For Ga4GeO8 (C2/m), which pressure gives a lattice parameter a of 11.879 Å, to within 0.080 Å? Calculations with PBE, run in VASP, will tell us. The runs are restricted to 0, 3, 6 and 12 GPa, and no other settings can be used.

At 0 GPa, the first calculation gives 12.429 Å. The current value is too high, and pressure usually shortens the lattice parameters. This points towards 6 GPa, where the result is 12.112 Å. From a straight line through the two most recent points, the target lies near 10.4 GPa. At 12 GPa, the nearest available setting, the result is 11.710 Å. The target of 11.879 Å lies between the results for 6 GPa and 12 GPa, which are neighbouring settings, but neither result falls within the tolerance. The closer of the two is 12 GPa, with 11.710 Å. A straight line between the two results would reach the target at about 9.5 GPa.